## The strain along [11-20] under uniaxial stress that gives BaSi2 (CdI2 type) a chosen Fermi velocity

For BaSi2 (CdI2 type), the Fermi velocity depends on strain along [11-20] under uniaxial stress. The aim is a value of 5.957 ×10⁵ m/s, within 0.005 ×10⁵ m/s. The calculations are done with PBEsol in GPAW. The settings at which a calculation may be performed are restricted to -1.6, -0.8, 0, +0.8 and +1.6 %.

The first result is 6.015 ×10⁵ m/s. It comes from the run at -1.6 %. The first run used a setting at one end of the range. Its result was too high. Only settings on one side remain. The next run uses 0 %. It gives 5.987 ×10⁵ m/s. The last two runs give a straight line. That line hits the target at roughly +1.71 %. So the next run is at +1.6 %. It yields 5.910 ×10⁵ m/s. A linear estimate puts the target near +0.62 %. The nearest setting available is +0.8 %. There the result is 5.958 ×10⁵ m/s. The target is met within the tolerance. That ends the search after four runs.